We searched 11 crystals that contain copper for a Debye temperature of 224 K within 9 K, running PBEsol in the unnamed code on one candidate at a time. Each candidate's mean atomic mass, known beforehand, is listed here.

```
candidate    structure  mean atomic mass (u)
SrCuN         P6_3/mmc                  55.1
CaCu2SnSe3S         Cm                  69.4
CoCu2Ag          P-6m2                  73.5
ZnCdCu2O4       P4/mmm                  46.1
Cu2PtRh          I-4m2                 106.3
SrCaCu2P2        P-3m1                  52.8
Cu2GeSe2S         Imm2                  65.0
ZrCu2Si2        I4/mmm                  54.9
CoNiCuMo         I-4m2                  69.3
Al2CuAgS4          I-4                  44.2
CuAuGe2          P-3m1                 101.4
```

Earlier results for crystals that contain copper showed that those with a higher mean atomic mass mostly had a lower Debye temperature, and this guided the choice. First, Cu2GeSe2S was calculated and gave 285 K. Since the result was too high, we chose CoCu2Ag, with a higher mean atomic mass of 73.5 u. It gave 339 K. For CoCu2Ag, the value went the wrong way, which showed that the mean atomic mass was not the only factor. We carried on. To bring the value down, we picked CuAuGe2, with a higher mean atomic mass of 101.4 u, and obtained 226 K. This was the crystal being looked for, and the search ended there.